# The biaxial strain in the (001) plane required for a given band gap of TaNbO5 (Pmn2_1)

Calculations with PBEsol in SIESTA 5.4.2 are used to find the biaxial strain in the (001) plane at which the band gap of TaNbO5 (Pmn2_1) comes to 2.10 eV, allowing a deviation of 0.02 eV. It should be understood that results can be obtained solely at -3, -1.5, 0, +1.5 and +3 %.

Starting at 0 %, one obtains 1.85 eV.

As the result is too low and its dependence on the setting is not yet known, a second run is carried out at +3 %. The value obtained is 2.09 eV.

The deviation from the target is within the tolerance, and the search ends here.